A search by ionisation energy among films with (111) faces

Search among 13 films with (111) faces for an ionisation energy of 7.18 eV, within 0.20 eV. Each ionisation energy is calculated separately, with r2SCAN in VASP.

The table lists the band gap of each candidate. The values come from earlier calculations.

| candidate | crystal structure | film | band gap (eV) |
|---|---|---|---|
| Mg2Sn(111) | antifluorite | 7.8 Å | 0.7 |
| Mg2Ge(111) | antifluorite | 3.7 Å | 1.0 |
| Cs2SnCl6(111) | Fm-3m | 17.9 Å | 3.3 |
| BaCl2(111) | fluorite | 16.7 Å | 6.1 |
| K2S(111) | antifluorite | 8.6 Å | 2.5 |
| Rb2SnBr6(111) | Fm-3m | 18.4 Å | 1.8 |
| Rb2SnCl6(111) | Fm-3m | 17.5 Å | 3.2 |
| C(111) | diamond | 12.3 Å, H-capped | 3.1 |
| Rb2S(111) | antifluorite | 9.0 Å | 2.2 |
| Ba2Si(111) | antifluorite | 18.5 Å | 0.3 |
| Cs2ZrI6(111) | Fm-3m | 6.7 Å | 2.3 |
| SrF2(111) | fluorite | 9.9 Å | 7.2 |
| CdF2(111) | fluorite | 9.3 Å | 3.9 |

For films with (111) faces, a larger band gap mostly goes with a higher ionisation energy. We use this to pick the next candidate. The search begins with Mg2Sn(111), whose ionisation energy is 3.58 eV. Since the result is too low, the next candidate has a larger band gap. This is CdF2(111), with 3.9 eV. Its result: 8.61 eV. From the last two results, a straight line gives a band gap of about 3.0 eV. The candidate C(111), at 3.1 eV, is nearest. It gives 3.53 eV. Draw a straight line through the last two results. The target falls at a band gap of roughly 3.7 eV. Next: Cs2SnCl6(111), with 3.3 eV. It gives 7.12 eV. The result is within the tolerance. The search ends with this crystal.